Which of 10 films that contain zirconium has a density of states near the Fermi level of 0.78 states/eV per atom, within 0.04 states/eV per atom? The density of states near the Fermi level is calculated with PBE in VASP 6.6.1, one candidate at a time. We start from earlier calculations of the mean nearest-neighbour distance. The table gives it for every candidate.

| candidate | crystal structure | film | mean nearest-neighbour distance (Å) |
|---|---|---|---|
| ZrHfGe2(100) | Pmmn | 4.0 Å | 2.760 |
| ZrTiN2(100) | Pmmn | 6.2 Å | 2.043 |
| ZrTi2N3(001) | Immm | 4.6 Å | 2.130 |
| ZrMoN2(11-20) | P-6m2 | 9.0 Å | 2.117 |
| Zr3N2(0001) | R-3c | 5.2 Å | 2.110 |
| Zr3Al(111) | – | 8 Å, Al at the surface | 3.020 |
| ZrNbSi2(11-20) | R-3m | 5.6 Å | 2.538 |
| ZrTiSi2(100) | – | 8 Å, Ti at the surface | 2.506 |
| ZrNi(001) | Cmcm | 8.1 Å | 2.576 |
| Zr2Ag(001) | I4/mmm | 12.1 Å | 3.010 |

The choice is guided by earlier results. For films that contain zirconium, a larger mean nearest-neighbour distance mostly means a higher density of states near the Fermi level. For the first candidate, ZrTiSi2(100), the density of states near the Fermi level is 0.58 states/eV per atom. This is too low. The next candidate should have a larger mean nearest-neighbour distance. ZrHfGe2(100), at 2.760 Å, gives 1.00 states/eV per atom. A straight line through the two latest results hits the target at a mean nearest-neighbour distance of roughly 2.627 Å. The best match left is ZrNi(001) with 2.576 Å. Its value is 0.97 states/eV per atom. Above target. We move to a smaller mean nearest-neighbour distance and calculate ZrNbSi2(11-20), at 2.538 Å. This gives 0.78 states/eV per atom. Its result lies within the tolerance of the target value, 0.78 states/eV per atom. This crystal is the one sought.